### Finding the volume per atom that gives B (Pm-3m) a chosen pressure

In this part I wanted to find out at which volume per atom the pressure of B (Pm-3m) reaches 10 GPa, within 2 GPa. To answer this I ran calculations with revPBE in the unnamed code. The settings available to me were 6.23, 6.501, 6.771 and 7.042 Å³, and no others.

My first run, at 7.042 Å³, gave -8 GPa. Because a smaller volume means a higher pressure, and my value was too low, I tried 6.771 Å³ next and obtained 1 GPa. Using the last two runs for a linear estimate, I expected the target at roughly 6.50 Å³. At 6.501 Å³, the closest setting I had, the result was 11 GPa. The result is within the tolerance, which ended the search after three runs.